Among 9 crystals of space group Fm-3m, we look for a Young's modulus of 94.17 GPa, allowing 7.00 GPa. Candidates are calculated one after another with r2SCAN in VASP 6.6.1. For each candidate, the volume per atom is already known from earlier calculations:

```
candidate   volume per atom (Å³)
Cs2AgAsBr6                32.944
Ba2AlOsSe6                25.194
K2ReI6                    40.896
Ca6AuSiN2                 22.230
ZrVF6                     16.897
Ba2BiPO6                  13.561
Ti6AlSnC2                 14.839
Ba2MnTeO6                 13.881
Sr2LuFeO6                 12.685
```

In earlier results for crystals of space group Fm-3m, candidates with a larger volume per atom were mostly those with a lower Young's modulus. This informs which one we try next.

The first result, for Ba2BiPO6, is 194.66 GPa. The result is above the target. Next is Ba2AlOsSe6, with a larger volume per atom of 25.194 Å³, giving 63.76 GPa. By a linear estimate the target lies at a volume per atom of about 22.491 Å³. Ca6AuSiN2 (22.230 Å³) is the nearest candidate left and gives 96.60 GPa. This crystal fits the search, and no further candidates need to be checked.